Calculations with PBEsol in GPAW were used to find at which pressure the density of Ag (fcc) came to 11.28 g/cm³, within 0.02 g/cm³. No runs were possible at settings other than 0, 1.5, 3, 4.5 and 6 GPa.

The starting point was 1.5 GPa, where the value came out as 10.91 g/cm³.

The last value was too low. The next setting, 4.5 GPa, was taken from the side indicated by the fact that pressure raises the density, and the run gave 11.15 g/cm³.

A linear estimate from the last two runs put the target at about 6.1 GPa, so the next run was at 6 GPa, the closest setting available. It gave 11.27 g/cm³.

This met the target within the tolerance. In all, three runs were made.